Among 10 crystals of space group I-4m2, I want one whose mean nearest-neighbour distance is 1.6999 Å, within 0.0400 Å. I run HISS in the unnamed plane-wave code, one candidate after another.

The table gives the known mean atomic mass of every candidate.

| candidate | mean atomic mass (u) |
|---|---|
| MgHg4S5 | 98.70 |
| MgHg4Se5 | 122.15 |
| BaMgGa3 | 74.16 |
| Be4CdTe5 | 78.65 |
| BaMgAl3 | 48.52 |
| MgHg4Te5 | 146.47 |
| Ti2SiGeO8 | 27.04 |
| SiGeSn2O8 | 38.84 |
| Hf2SiGeO8 | 48.81 |
| Zr2SiGeO8 | 34.26 |

I rely on a trend seen in earlier results for crystals of space group I-4m2: a higher mean atomic mass usually means a larger mean nearest-neighbour distance.

First candidate: MgHg4Te5. Result: 2.8118 Å.

The result is above the target, so the next pick has a lower mean atomic mass. That is Hf2SiGeO8, with 48.81 u, and it gives 1.7439 Å.

Linear estimate: the target lies near a mean atomic mass of 44.79 u. The closest remaining candidate is BaMgAl3 (48.52 u), which gives 2.8989 Å.

The result for BaMgAl3 moved away from the target, against the rule of thumb. So the mean atomic mass is not all that counts. I continue. To bring the value down, I pick Ti2SiGeO8, with a lower mean atomic mass (27.04 u), and get 1.7117 Å.

This is the crystal I was looking for.